# Finding the biaxial strain in the (001) plane at which Ba2ZrSnO6 (P4/mmm) reaches a given minimum direct gap

Here it is shown how the biaxial strain in the (001) plane can be found at which the minimum direct gap of Ba2ZrSnO6 (P4/mmm) equals 2.65 eV to within 0.01 eV. Each run is a calculation with PBE in GPAW. The structures were not relaxed in these calculations. They had already been relaxed with PBEsol. For this question, the settings at which runs can be carried out are -0.5, 0, +0.5 and +1 %, and no others.

The first run is made at -0.5 %, and a value of 2.69 eV is obtained. The first run was made at an end of the range, and the value obtained was too high. Only the settings on one side therefore remain, so +0.5 % is tried next. It gives 2.62 eV. A straight line through the last two runs reaches the target at about +0.07 %. The nearest setting available is 0 %, where 2.65 eV is obtained. The result is close enough to the target, 2.65 eV, and no further runs are needed. In total, three runs were made.